## Finding the biaxial strain in the (001) plane that gives YIn2N3 (Immm) a chosen mean nearest-neighbour distance

We want to know at which biaxial strain in the (001) plane the mean nearest-neighbour distance of YIn2N3 (Immm) comes to 2.347 Å, allowing a deviation of 0.001 Å. Calculations with PBE in VASP 6.6.1 give the answer. Calculations are available at -0.8, 0, +0.8 and +1.6 % and at no other settings.

As a starting point, we take 0 %. The result is 2.352 Å.
To correct a value that is too high, we use the fact that stretching a crystal usually moves its atoms apart. This leads to −0.8 %, and the run gives 2.347 Å.
Since this is close enough to 2.347 Å, the search is complete.